Using VASP with LDA, the band gap was computed candidate by candidate to find which of 8 crystals that contain magnesium comes to 5.372 eV within 0.100 eV.

Each candidate's volume per atom has been obtained in earlier calculations. The values are summarised in the following table.

| candidate | volume per atom (Å³) |
|---|---|
| LuMg (CsCl type) | 23.765 |
| MgC2 (rutile) | 12.186 |
| MgZn4PbS6 (R3m) | 21.018 |
| MgCdW2O8 (P2) | 11.441 |
| MgSiO3 (Cmcm) | 7.965 |
| MgZnHg2Te4 (I-4) | 31.532 |
| Mg2SiSnAs4 (I-4) | 24.853 |
| SrMg2As2 (P-3m1) | 23.859 |

In earlier results for crystals that contain magnesium, a larger volume per atom usually came with a smaller band gap. Candidates were selected with this in mind. To begin, LuMg is taken, giving a band gap of 0.000 eV. Since the value is below the target, the next choice is MgCdW2O8, whose volume per atom is smaller at 11.441 Å³. The result is 3.087 eV. Below target. Next is MgSiO3, chosen for its smaller volume per atom (7.965 Å³), with the result 5.328 eV. Because this result lies within the tolerance, this crystal is the one sought, identified after three runs.